Find the share of F replaced by Cl for which the effective electron mass of AlF3 (ReO3 type) is 0.47 mₑ, to within 0.02 mₑ. The effective electron mass comes from vdW-DF-cx calculations in SIESTA 5.4.2. Before these calculations, the structures had been relaxed with r2SCAN. The available settings are 0, 16.7, 50, 83.3 and 100 %. There are no runs at any other setting.

The first calculation, at 100 %, yields 0.20 mₑ.
We started at one end of the settings and landed too low. So the search continues on the only side left, with 83.3 %, giving 0.24 mₑ.
Right direction, too short a step. So we go on to 50 %, which gives 0.36 mₑ.
A linear estimate from the last two runs gives about 19 %. The closest available setting is 16.7 %, and it gives 0.48 mₑ.
That meets the target of 0.47 mₑ within the tolerance, which ends the search.